The electron affinity across films with (001) faces: a search for a set value

This search looks for a crystal with an electron affinity of 5.400 eV, within 0.100 eV, among 12 films with (001) faces. Each candidate is calculated separately with PBEsol as implemented in VASP.

For each candidate, the mean nearest-neighbour distance from earlier calculations is given in the following table.

| candidate | crystal structure | film | mean nearest-neighbour distance (Å) |
|---|---|---|---|
| Al2Ga2GeO8(001) | C2/m | 15.2 Å | 1.83 |
| Bi2O3(001) | P-42_1c | 11.1 Å | 2.13 |
| Ta2O5(001) | C2/c | 8.1 Å | 1.85 |
| CaS(001) | rock salt | 8.5 Å | 2.79 |
| CdSb(001) | Pbca | 17.1 Å | 2.79 |
| ZnS(001) | P4_2/mnm | 3.8 Å | 2.19 |
| Na2Li3I5(001) | – | 15 Å, Na at the surface | 2.95 |
| BaSe(001) | rock salt | 9.9 Å | 3.24 |
| ZnWO4(001) | P2/c | 9.8 Å | 1.85 |
| CaSe(001) | rock salt | 8.8 Å | 2.90 |
| AgCl(001) | rock salt | 8.2 Å | 2.69 |
| ZrO2(001) | I4_1/amd | 10.7 Å | 2.07 |

Earlier results for films with (001) faces show that those with a larger mean nearest-neighbour distance mostly have a smaller electron affinity. This guides the choice of candidates.

CdSb(001) is calculated first. Its electron affinity is 4.038 eV.

With the value too low, the next choice is ZnS(001), whose mean nearest-neighbour distance of 2.19 Å is smaller. The calculation gives 3.179 eV.

The value for ZnS(001) runs counter to the rule of thumb and moves away from the target. Factors other than the mean nearest-neighbour distance evidently contribute, and further candidates are examined. As the result lies below the target, Al2Ga2GeO8(001) is chosen next for its smaller mean nearest-neighbour distance of 1.83 Å. It yields 5.312 eV.

This meets the target within the tolerance, and the crystal sought is thus identified.